Goal: a maximum zone-centre phonon frequency without LO shift of 274.5 cm⁻¹, within 20.0 cm⁻¹, among 11 crystals of space group P3m1. Method: PET-OMat-S in UPET, applied to one candidate after another.

We already know the mean atomic mass of every candidate. It is listed below:

```
candidate	mean atomic mass (u)
SiSn	73.40
ZrWN	96.36
Si5Ge3SnC3	42.75
Ta3Mo3C4	87.87
Cd7HgSe8	101.20
Al4Ni3Cu2Ru	51.22
TiTa3C2	102.46
SnPb7	196.14
NiPtRu2	113.98
Ce2AsN	92.29
Mg5Zn3SeS7	38.82
```

We know something from earlier results. In crystals of space group P3m1, the maximum zone-centre phonon frequency without LO shift is mostly lower when the mean atomic mass is higher. The search uses this.

We calculate Si5Ge3SnC3 first. Its maximum zone-centre phonon frequency without LO shift is 792.0 cm⁻¹. The last result is too high. So the next candidate has a higher mean atomic mass: NiPtRu2, at 113.98 u. It gives 270.2 cm⁻¹. That crystal meets the target of 274.5 cm⁻¹. The search ends after two runs.